For ZrHfTiN3 (Imm2), the strain along [100] under uniaxial stress is to be found at which the uniaxial stress equals -6.310 GPa within 0.600 GPa. To this end, a series of calculations is performed in the unnamed plane-wave code with PBEsol. Runs were possible at -1.6, -0.8, +0.8 and +1.6 % only, and the discussion below is confined to these settings.

The search begins at -0.8 %, where the result is -3.132 GPa. At -1.6 %, the calculation gives -6.368 GPa. This setting was selected because the preceding value was too high and because more stretching needs more tensile stress. This lies within the tolerance, and the search therefore ends after two runs. An interpolation between the runs places the exact value of -6.310 GPa at approximately -1.586 %.